This part searches for a value of the biaxial strain in the (001) plane that brings the volume per atom of Lu2NbAlO7 (Cm) to 14.53 Å³. Results within 0.02 Å³ count as a match. The method is LAK, and the program is VASP 6.6.1. The calculations can only be done at -0.8, 0, +0.8 and +1.6 %.

At −0.8 %, the first run gives 14.43 Å³.
So far the result is too low. Since stretching a crystal usually gives it more volume, the next setting should be 0 %. The run with 0 % gives 14.53 Å³.
The target of 14.53 Å³ is met within the tolerance. The search took two runs.